The question addressed is at which pressure the volume per atom of ZnAg2SnS4 (I-4) reaches 20.845 Å³, within 0.100 Å³. This is answered by HSE06 calculations in the unnamed code. For this question, results can be obtained at 0, 2, 4 and 8 GPa only.

A first run was made at 2 GPa, giving 22.553 Å³. The result so far is too high. Given that pressure lowers the volume per atom, the appropriate next setting is 8 GPa, and the value obtained with it is 20.915 Å³. As the target is reached within the tolerance, the search is stopped. Two runs were made in all.